The task is to find, among 14 crystals of space group Pm that contain phosphorus, one with a band gap of 2.46 eV within 0.06 eV. The band gap is calculated with HSE06@PBE in GPAW, candidate by candidate. The structures used here had been relaxed with PBE. The candidates and their known mean atomic masses are listed below.

<table>
<tr><th>candidate</th><th>mean atomic mass (u)</th></tr>
<tr><td>Al2Ga2AsP3</td><td>45</td></tr>
<tr><td>Al5GaSb4AsP</td><td>66</td></tr>
<tr><td>Al5GaSb3As2P</td><td>63</td></tr>
<tr><td>Al8As3P5</td><td>37</td></tr>
<tr><td>Al2In2SbAsP2</td><td>68</td></tr>
<tr><td>AlGa3B2P6</td><td>37</td></tr>
<tr><td>Al2GaBP4</td><td>32</td></tr>
<tr><td>K2CdPbSbP</td><td>92</td></tr>
<tr><td>Zr2As3PS12</td><td>46</td></tr>
<tr><td>AlIn5P6</td><td>66</td></tr>
<tr><td>Al2Ga3InP6</td><td>47</td></tr>
<tr><td>GaIn2BP4</td><td>54</td></tr>
<tr><td>Al4PN3</td><td>23</td></tr>
<tr><td>Al4GaInB2P8</td><td>35</td></tr>
</table>

For crystals of space group Pm that contain phosphorus, earlier results link a higher mean atomic mass mostly to a smaller band gap. The next candidate is chosen accordingly.

Run 1, Al2Ga3InP6: 2.22 eV. Below target. The next candidate, Al8As3P5, has a lower mean atomic mass of 37 u and gives 2.44 eV. This crystal fits the target within tolerance, so the search stops here.